### Setting the lattice parameter c of Ag3Au3Sb2 (R3m) by varying the pressure

Calculations with PBEsol in SIESTA 5.4.2 are used to find the pressure at which the lattice parameter c of Ag3Au3Sb2 (R3m) equals 22.8231 Å within 0.0400 Å. The choice is limited to 0, 4, 8 and 16 GPa, since calculations are possible at these settings and at no others.

First, 16 GPa: the run gives 22.4783 Å. It is known that pressure usually shortens the lattice parameters. Because the current value is too low, the next run used 4 GPa and obtained 22.9987 Å. By a straight line through the last two runs, the target lies at about 8.0 GPa. Taking the nearest setting, 8 GPa, the result is 22.8055 Å. Since the result is within the tolerance, the search ends.